The task was to find the biaxial strain in the (0001) plane that brought the density of HfCdB2O6 (R-3) to 6.170 g/cm³, within 0.006 g/cm³. Calculations were done with PBEsol in VASP. Only the settings 0, +0.8, +1.6 and +2.4 % were accessible to the calculations.

A first run at 0 % gave 6.289 g/cm³. The value was too high. Since stretching a crystal usually lowers its density, the next run used +0.8 %, which gave 6.253 g/cm³. A linear estimate from the last two runs put the target near +2.64 %, so we ran at +2.4 %, the closest setting available. It gave 6.173 g/cm³. That result lay close enough to the target of 6.170 g/cm³, so no further runs were made.